Which of 12 crystals of space group I-4m2 has a maximum zone-centre phonon frequency without LO shift of 490.98 cm⁻¹, within 10.00 cm⁻¹? To answer this, I calculated the maximum zone-centre phonon frequency without LO shift of one candidate after another with PBEsol in VASP 6.6.1.

Earlier calculations provide the bulk modulus for each candidate, as listed in the following table.

| candidate | bulk modulus (GPa) |
|---|---|
| Ga2BP3 | 104.90 |
| Ga2InB2N5 | 227.70 |
| AlGa2P3 | 85.58 |
| AlIn2As2P | 64.65 |
| Ga2InB2P5 | 103.19 |
| Si5Sn | 81.38 |
| Mg4CdS5 | 58.97 |
| SrCuPdGe2 | 86.52 |
| Ga3AsP2 | 79.71 |
| HfPtRuSi2 | 215.72 |
| Si5Ge | 89.62 |
| Hf2TiTaN4 | 307.96 |

I picked the next candidate using a trend seen in earlier results for crystals of space group I-4m2, where those with a higher bulk modulus mostly also have a higher maximum zone-centre phonon frequency without LO shift.

The first candidate is Hf2TiTaN4, whose maximum zone-centre phonon frequency without LO shift comes out as 580.88 cm⁻¹. Because this is too high, I picked Ga2InB2N5 next, with a lower bulk modulus (227.70 GPa). The calculation yields 975.67 cm⁻¹. The result of Ga2InB2N5 departs from the expected trend and moves away from the target, so more than the bulk modulus is involved. The search went on. To bring the result down, I turned to Mg4CdS5, which has a lower bulk modulus of 58.97 GPa. Its result is 400.56 cm⁻¹. Linearly, the last two results suggest a bulk modulus of roughly 85.50 GPa. The nearest remaining candidate, AlGa2P3 (85.58 GPa), gives 444.12 cm⁻¹. The last two results, joined by a straight line, point to a bulk modulus of about 114.21 GPa. Among those left, Ga2BP3 is closest, at 104.90 GPa. It yields 647.79 cm⁻¹. Drawing a straight line through the two most recent results gives a bulk modulus of roughly 90.03 GPa. I therefore calculated Si5Ge (89.62 GPa), the nearest candidate left, and obtained 494.82 cm⁻¹. This crystal is therefore the one I was looking for.